The density of Mo2TeSe2S (Cm) as a function of pressure

At what pressure does Mo2TeSe2S (Cm) attain a density of 7.012 g/cm³, to within 0.020 g/cm³? Calculations with PBE+D3(BJ) in VASP are used to answer this. Calculations are available only at the following settings: 0, 1, 2 and 4 GPa.

A first calculation is made at 2 GPa and returns 7.254 g/cm³. So far the value is too high. It is known that pressure raises the density. The search therefore moves to 0 GPa, and the result is 7.005 g/cm³. The target of 7.012 g/cm³ is thereby met within the tolerance, and the search stops here. Interpolated between the runs, the setting that gives exactly 7.012 g/cm³ lies near 0.06 GPa.